Search among point defects in crystals that contain indium for a specified defect formation energy

For 14 point defects in crystals that contain indium, the task is to find one whose defect formation energy equals 1.593 eV within 0.300 eV, by calculating the defect formation energy of single candidates in VASP with PBEsol.

The maximum shift of a host atom of each candidate is known from earlier calculations and is listed below.

```
candidate    crystal structure                                                defect  max. shift of a host atom (Å)
ScInSi2O7                   C2             O vacancy (site 1 of 4), cell of 32 atoms                           0.63
InAlN2                    P3m1                     Cu interstitial, cell of 37 atoms                           0.16
GaInSbAs                  Pmm2                   Sb-on-As antisite, cell of 32 atoms                           0.14
AlGaIn2O6                   R3     Ga-on-In antisite (site 2 of 2), cell of 40 atoms                           0.16
InGaZnO4                   R3m                          Ga vacancy, cell of 27 atoms                           0.44
KIn9Ni2                 P6/mmm  In vacancy (next to 8 In and 2 Ni), cell of 23 atoms                           0.22
Sc3GaIn3N7                 R3m            In vacancy (site 1 of 3), cell of 41 atoms                           0.18
Al2In4Sb3P3               P3m1  Sb vacancy (next to 3 Al and 1 In), cell of 35 atoms                           0.47
Ga2In3As5                  R3m     Ga-on-In antisite (site 2 of 3), cell of 30 atoms                           0.16
GaInAsP             I2_12_12_1                          As vacancy, cell of 31 atoms                           0.45
In3Sb2As                  P3m1                   In-on-As antisite, cell of 24 atoms                           0.13
In2Bi                 P6_3/mmc           In vacancy (11-fold site), cell of 35 atoms                           0.10
AlIn3As2P2                  Pm                          Al vacancy, cell of 31 atoms                           0.38
AlGaIn6N8                 P3m1            In vacancy (site 2 of 2), cell of 31 atoms                           0.28
```

In earlier results for point defects in crystals that contain indium, the maximum shift of a host atom and the defect formation energy mostly rise together: a larger maximum shift of a host atom goes with a higher defect formation energy. This trend is used in selecting the next candidate. The search begins with the In vacancy in Sc3GaIn3N7, giving 4.189 eV. Since the value was above the target, the In vacancy in In2Bi was tried next, with a smaller maximum shift of a host atom of 0.10 Å. The result was 0.526 eV. A straight line through the last two results put the target at a maximum shift of a host atom of about 0.12 Å. Of the remaining candidates, the In-on-As antisite in In3Sb2As came nearest (0.13 Å) and gave 1.462 eV. With this result inside the tolerance, the search among the crystals was concluded after three runs.